For 9 crystals that contain oxygen, the question is which one reaches a refractive index of 2.045 within 0.020. One candidate after another is calculated with PBEsol, using the unnamed code. Known from earlier calculations, the minimum direct gap of the candidates is as follows.

```
candidate          minimum direct gap (eV)
HfO2 (P4_2/nmc)                      4.653
Li2CO3 (C2/m)                        4.702
NbBiO4 (I4_1/a)                      3.036
Sr2LaNbO6 (Fm-3m)                    3.120
LiTaO3 (R-3)                         4.506
Rb2KNb3O9 (P3m1)                     2.557
CO2 (I-42d)                          8.069
MgTiO3 (P4mm)                        3.195
CO2 (P2_1/c)                         6.280
```

Among crystals that contain oxygen, a larger minimum direct gap has mostly gone with a lower refractive index in earlier results. The choice of candidate follows this. The first candidate is Sr2LaNbO6, with a calculated refractive index of 2.162. Since the result exceeds the target, the next candidate is MgTiO3, with a larger minimum direct gap of 3.195 eV. Its result is 2.054. With a result of 2.054, MgTiO3 meets the target of 2.045, and the search ends after two runs.